# Looking through crystals that contain aluminium for the right refractive index

Among 10 crystals that contain aluminium, I looked for one with a refractive index of 2.152, within 0.030, calculating one at a time with PBEsol in the unnamed code.

Earlier calculations already give the minimum direct gap of every candidate, listed below.

```
candidate     structure  minimum direct gap (eV)
Sc2AlIn2N5          R3m                     2.22
LiAlTe2           I-42d                     2.25
Al3Ga2P5             C2                     1.96
ScAl5N6            P3m1                     3.02
InAlN2             C2/m                     1.71
Al3AsP2           P-4m2                     1.34
AlN         zinc blende                     4.06
ZnAlGaSe4           I-4                     1.89
AlGaCu2O4          R-3m                     2.12
YAlO3              Pnma                     5.70
```

Among crystals that contain aluminium, a larger minimum direct gap has mostly gone with a lower refractive index in earlier results. That steered which candidate I picked next.

I started with AlGaCu2O4, which gave 2.426. With the result too high, AlN came next because of its larger minimum direct gap (4.06 eV). It gave 2.155. This one fits, and the search ended after two runs.